The aim is to identify which of 12 crystals that contain silicon has a formation energy of -1.54 eV/atom, within 0.10 eV/atom. The formation energy is calculated for one candidate at a time with r2SCAN in VASP. The mean nearest-neighbour distance of each candidate is known from earlier calculations and is listed below.

\begin{tabular}{lr}
\hline
candidate & mean nearest-neighbour distance (Å) \\
\hline
Ti5SiN8 (F-43m) & 1.907 \\
WSi2 (P6\_222) & 2.562 \\
SnSiO3 (R3m) & 1.875 \\
HfSiO4 (Imm2) & 1.694 \\
MgSiN2 (P3m1) & 1.779 \\
Si4SnC5 (R3m) & 1.900 \\
ThHfSi2O8 (I-4m2) & 1.737 \\
Si3Sn2C (P3m1) & 2.216 \\
Mo2Si (P-31m) & 2.410 \\
ZrTaV2Si4 (Pmm2) & 2.515 \\
ZrTaSi (Ima2) & 2.670 \\
Si3Ge2Pb3C4 (Cm) & 2.076 \\
\hline
\end{tabular}

For crystals that contain silicon, earlier results indicate that the formation energy is mostly higher where the mean nearest-neighbour distance is larger. The candidates are chosen on this basis. Starting with WSi2, a value of -0.23 eV/atom was obtained. To bring the value down, the search moved to a smaller mean nearest-neighbour distance: Si3Sn2C, with 2.216 Å, gave 0.37 eV/atom. Against the expected trend, Si3Sn2C moved the value further from the target. Factors other than the mean nearest-neighbour distance therefore play a part, and the search goes on. Since the value was above the target, ThHfSi2O8 was tried next, with a smaller mean nearest-neighbour distance of 1.737 Å. The result was -3.53 eV/atom. A linear estimate from the last two points places the target near a mean nearest-neighbour distance of 1.981 Å. The closest remaining candidate is Ti5SiN8, at 1.907 Å, which yielded -1.54 eV/atom. The target of -1.54 eV/atom is thereby met within the tolerance, and this crystal is identified as the one sought.